This record addresses the following question: at which strain along [100] under uniaxial stress does the volume per atom of Mg3CdF8 (Cmmm) reach 12.13 Å³, within 0.02 Å³? The answer is determined by calculations with PBEsol in Quantum ESPRESSO 7.5. The search is restricted to the computed settings, namely 0, +1.5, +3 and +4.5 %.

At 0 %, the initial calculation yields 12.03 Å³. As stretching a crystal usually gives it more volume, and the value obtained so far was too low, the search continued with +1.5 %. The result was 12.14 Å³. The search therefore ends, having required two runs in total.